To find which of 9 crystals of three elements reaches an effective electron mass of 0.349 mₑ within 0.030 mₑ, the effective electron mass is calculated for one candidate after another with r2SCAN in VASP. The table lists the minimum direct gap of every candidate, taken from earlier calculations.

```
candidate	structure	minimum direct gap (eV)
ZnSnN2	Pna2_1	0.54
Zn3Te2Se	C222	0.92
CuBO2	P2_1/c	1.93
Y5Al3N8	C2/m	1.52
Sr3SeS2	P-3m1	3.22
Sc5In3N8	P3m1	1.25
Y4P2Te3	P-43m	0.35
Ag3SBr	R32	1.43
CaTiO3	Pnma	2.84
```

Among crystals of three elements, a larger minimum direct gap mostly goes with a larger effective electron mass, according to earlier results. The search uses this.

1. First calculated: Zn3Te2Se, at 0.087 mₑ.
2. Since the value is below the target, a candidate with a larger minimum direct gap follows: Y5Al3N8, at 1.52 eV. Result: 0.337 mₑ.

This is the crystal sought, and the search ends.